# Determination of the strain along [0001] under uniaxial stress at which CoPtO2 (R-3m) attains a prescribed mean nearest-neighbour distance

Runs at different values of the strain along [0001] under uniaxial stress were performed with PET-MAD-S 1.6 in UPET in order to bring the mean nearest-neighbour distance of CoPtO2 (R-3m) to 1.935 Å, within 0.001 Å. The settings accessible to the calculations are restricted to 0, +0.75, +1.5 and +2.25 %.

A first run at 0 % gives 1.919 Å. It is known that stretching a crystal usually moves its atoms apart. With the value so far too low, +1.5 % was therefore calculated next, giving 1.930 Å. A linear estimate from the last two runs places the target at about +2.18 %. The calculation is therefore performed at +2.25 %, the closest available setting, and yields 1.935 Å. The search ends at +2.25 %, which gives 1.935 Å and thus meets the target after three runs.